The Young's modulus of 13 crystals that contain titanium is calculated one by one with PET-OMat-S (UPET 0.3.1) until one reaches 171.1 GPa within 10.0 GPa. Candidates with their formation energy, as calculated before:

```
candidate            formation energy (eV/atom)
Ti2NbMoC4 (R3m)                           -0.58
Ti2NiW (P4/mmm)                           -0.21
Ti2TaAl11Ni2 (P4mm)                       -0.33
Ti2HgSn (Pmmm)                            -0.15
TiCoNi3Si10 (R3m)                         -0.36
TiWSi4 (Amm2)                             -0.25
Hf2TiTaN4 (Cmmm)                          -1.58
Li4ZrTi3 (I4mm)                            0.10
TiCoNiSi6 (I4mm)                          -0.37
TiVW2N2 (C222_1)                          -0.60
Ti6AlBSb (P-6)                            -0.44
Ti7Nb2 (P-6m2)                             0.04
ZrTi2Cr2N5 (R3m)                          -1.23
```

The choice of candidates relies on earlier results for crystals that contain titanium, in which a higher formation energy has mostly come with a lower Young's modulus.

Began with Ti2NbMoC4, which gives 423.1 GPa. Above target, so higher formation energy next: Li4ZrTi3, formation energy 0.10 eV/atom, gives 42.1 GPa. Linear estimate puts the formation energy at about -0.13 eV/atom, so Ti2HgSn (-0.15 eV/atom) is next. It gives 95.9 GPa. Linear estimate: formation energy about -0.50 eV/atom. Closest remaining candidate Ti6AlBSb (-0.44 eV/atom): 187.9 GPa. A line through the last two points gives formation energy near -0.39 eV/atom. TiCoNiSi6, at -0.37 eV/atom, is nearest. Result 179.4 GPa. This is the crystal sought. Search closed.